Which of 12 crystals that contain calcium has a maximum zone-centre phonon frequency without LO shift of 320 cm⁻¹, to within 20 cm⁻¹? We calculate the maximum zone-centre phonon frequency without LO shift for one candidate at a time, using PBE in the unnamed plane-wave code. Earlier calculations give the bulk modulus of each candidate, as listed in the table below.

```
candidate           bulk modulus (GPa)
BaCa4Si3 (P4/mmm)                 36.9
Ca4LiGaAs4 (Cm)                   42.2
Ca3PbF8 (P4/mmm)                  73.8
CaTiSO2 (P3m1)                   112.4
Ca4NbAsS8 (C2/m)                  52.5
SrCaHf2O6 (Pmm2)                 135.1
SrCaNCl (R3m)                     52.3
Ca4BiAsO (I4mm)                   46.6
CaLaTi2O6 (Fm-3m)                180.5
CaCdPF (P4/nmm)                   56.2
SrCaGe2O6 (P4/mmm)               161.1
CaHg (CsCl type)                  36.0
```

Among crystals that contain calcium, earlier results show that a higher bulk modulus mostly goes with a higher maximum zone-centre phonon frequency without LO shift. This trend helps us decide which candidate to try next. Beginning with CaLaTi2O6, we find 777 cm⁻¹. This is too high, so we turn to a crystal with a lower bulk modulus: CaCdPF, whose bulk modulus is 56.2 GPa. It gives 311 cm⁻¹. This is the crystal we were looking for, and it took two runs to find it.